Search over biaxial strain in the (001) plane for a target maximum zone-centre phonon frequency without LO shift of BN (zinc blende)

A search was made for the biaxial strain in the (001) plane that brought the maximum zone-centre phonon frequency without LO shift of BN (zinc blende) to 1047 cm⁻¹, within 4 cm⁻¹, using calculations with PBEsol in ABINIT 10.8.3. Runs were possible only at the following settings: -1.5, 0, +1.5 and +3 %.

At +1.5 %, the initial calculation yielded 1028 cm⁻¹. Being too low, the result called for a second run, since one run alone did not indicate the direction. At 0 %, the value was 1048 cm⁻¹.

As this was within the tolerance, the search stopped at that point. Interpolating between the runs, the setting for precisely 1047 cm⁻¹ was estimated at about +0.07 %.